The task is to find the biaxial strain in the (001) plane at which Mn4ZnCdO8 (F222) has a minimum direct gap of 0.70 eV, within 0.03 eV. The calculations are carried out with PBEsol in Quantum ESPRESSO. The runs are restricted to -1.5, 0, +1.5 and +3 %, and no other settings can be used.

The first run, at -1.5 %, gives 1.03 eV. At the extreme setting the value is too high. With no setting further out to try, the search has to continue on the opposite side, and 0 % is the next candidate. Its result is 0.87 eV.

A straight line through the last two runs reaches the target at about +1.6 %. The nearest available setting is +1.5 %, which gives 0.69 eV. This is within the tolerance, so the search stops here.